**Adjusting the pressure to reach a set band gap in NaSn2BiO6 (P4mm)**

We sought the pressure at which the band gap of NaSn2BiO6 (P4mm) reaches 3.841 eV to within 0.020 eV, using GLLB-SC calculations in GPAW. All calculations were carried out on structures relaxed beforehand with r2SCAN. Runs are available at 0, 1.5, 3 and 4.5 GPa and at no other settings.

The search started at 0 GPa, where the value obtained was 3.544 eV.
The result at the limiting setting was too low, which left a single direction open for the search. The value obtained with 3 GPa was 3.854 eV.
With this value inside the tolerance, the search was concluded.